# Tuning the volume per atom of Ta2AlGa (Pmmm) by biaxial strain in the (001) plane

For Ta2AlGa (Pmmm), the biaxial strain in the (001) plane is sought at which the volume per atom equals 15.740 Å³ to within 0.030 Å³. The calculations employ PBEsol and were run in GPAW 26.7.0. The runs are restricted to -2.25, -1.5, -0.75 and 0 %, and no other settings are available.

The initial run was made at 0 % and produced 16.289 Å³.

The value obtained so far is too high. Since stretching a crystal usually gives it more volume, the next run was made at -1.5 %, which gives 15.923 Å³.

On a straight-line estimate through the last two results, the target lies at about -2.25 %. The next run was therefore made at -2.25 %, the nearest possible setting, and gave 15.751 Å³.

The search is therefore complete, having required three runs in total.